## A wanted transverse speed of sound and where to find it among crystals that contain copper

The question is which of 12 crystals that contain copper has a transverse speed of sound of 1.180 km/s within 0.040 km/s. To answer it, we calculate the transverse speed of sound with SevenNet-0 in SevenNet 0.13.0, taking the candidates one by one.

Each candidate's mean nearest-neighbour distance is already available from earlier calculations, and the table below sets these values out.

| candidate | mean nearest-neighbour distance (Å) |
|---|---|
| NaCoCuS2 (P3m1) | 2.39 |
| Li2CuAuO2 (Fmmm) | 1.94 |
| Ga2CuAgTe3Se (P1) | 2.55 |
| CuAgHgSnTe4 (I-4) | 2.69 |
| Ti2CuAg (P3m1) | 2.72 |
| NiCu2Ir (Cm) | 2.53 |
| Hf2AlCu (P3m1) | 2.71 |
| AlCuSe2 (Pmn2_1) | 2.37 |
| Th8Cd3Cu (P422) | 3.11 |
| NiCuPdSb (Pmmm) | 2.67 |
| Al8NiCuIr2 (C222) | 2.54 |
| Mg5CuO6 (Cm) | 2.03 |

Within crystals that contain copper, earlier results show that a lower transverse speed of sound is mostly found together with a larger mean nearest-neighbour distance, and we let this guide the choice. Beginning with Hf2AlCu, we find a transverse speed of sound of 1.135 km/s. Since the value is too low, the search turns to a smaller mean nearest-neighbour distance, choosing CuAgHgSnTe4 (2.69 Å). It gives 1.178 km/s. The result lies close enough to the target of 1.180 km/s, and this crystal is therefore the one sought.